A search over the pressure for a wanted lattice parameter b of Bi3Sb4Br3 (C2/m)

For Bi3Sb4Br3 (C2/m), the pressure is to be found at which the lattice parameter b comes to 3.96 Å ± 0.01 Å. Each setting is calculated with PBE in the unnamed plane-wave code. Within this protocol, a run can be made at each of 0, 1, 2 and 4 GPa, and at no setting outside this list.

A first calculation at 0 GPa returns 4.03 Å. The present result is too high, and pressure usually shortens the lattice parameters. This points to 1 GPa as the next setting. There the value comes out at 4.01 Å.

A linear estimate from the last two points puts the target near 3.5 GPa, so the run is made at 4 GPa, the closest setting available, and gives 3.92 Å. The last two runs, joined by a straight line, point to roughly 2.7 GPa. The closest setting that can be used is 2 GPa, and it yields 3.98 Å. The target of 3.96 Å is bracketed by the neighbouring settings 2 GPa and 4 GPa, but it is reached by neither of them within the tolerance. The smaller deviation belongs to 2 GPa, with 3.98 Å. Drawing a straight line between the two results, the target would lie at about 2.7 GPa.